Runs with PBE in VASP are used to determine the biaxial strain in the (0001) plane at which MgZnSe2 (P6_3mc) has a mean nearest-neighbour distance of 2.522 Å, within 0.001 Å. Runs can be carried out at 0, +1.2, +2.4 and +3.6 %, and nowhere in between.

A first run at 0 % yields 2.512 Å. At this stage the result is too low. It is known that stretching a crystal usually moves its atoms apart, so the search moved to +2.4 %, which gave 2.531 Å. A linear estimate from the last two runs puts the target at roughly +1.3 %. The closest setting available is +1.2 %, and it gives 2.522 Å. That is close enough to the target of 2.522 Å, and the search stops after three runs.